In this example we ask at which thickness of a film with (100) faces the surface energy of Si3GeC2 (I-4m2) reaches 1.095 J/m², within 0.020 J/m². We answer the question with calculations using PET-OMat-S in UPET 0.3.1. Only the settings 4.9, 6.6, 8.2 and 9.8 Å are available for the calculations.

A first calculation is made at 8.2 Å. The result is 1.203 J/m².

The value is above the target, but one run alone does not show which way to move. A second run at 6.6 Å yields 1.250 J/m².

The last step went the wrong way, so we turn to the other side and try 9.8 Å. This gives 1.092 J/m².

This is within the tolerance of the target, so the search ends here after three runs.